We look for the biaxial strain in the (11-20) plane that gives LiAlO2 (R-3m) a band gap of 6.111 eV, to within 0.020 eV, using PBEsol in VASP 6.6.1. We can run the calculations only at -0.8, 0, +0.8 and +1.6 %.

Starting point 0 %. Result: 6.370 eV.

That is too high, and one run does not show which way to go. A second run at +0.8 % gives 6.242 eV.

Drawing a straight line through the last two points puts the target near +1.62 %. At +1.6 %, the nearest option, we obtain 6.108 eV.

That is within the tolerance. The search takes three runs in total.